The aim of this search is to find the pressure at which the lattice parameter b of Al4Ni (C2/m) reaches 2.7383 Å, within 0.0040 Å. Each run is a PET-OMat-S calculation in UPET 0.3.1. No run can be made at settings other than 0, 5, 10 and 15 GPa.

The search starts at 0 GPa, where the result is 2.7671 Å. A result that is too high can be corrected with a known relation, namely that pressure usually shortens the lattice parameters. Following it, the search continues at 5 GPa, which gives 2.7388 Å. This result is within the tolerance, so the search ends here.